This search looks for the biaxial strain in the (0001) plane that gives In2TeC (R3m) a mean nearest-neighbour distance of 2.403 Å, within 0.002 Å. Each run is a calculation with PBE in VASP. The calculations could be run only at -2, -1, 0, +1 and +2 %.

The search begins at -1 %, which gives 2.387 Å. So far the value is too low. Physics tells us that stretching a crystal usually moves its atoms apart. That points the search toward +1 %. The run there gives 2.402 Å. That is within the tolerance, so the search ends here.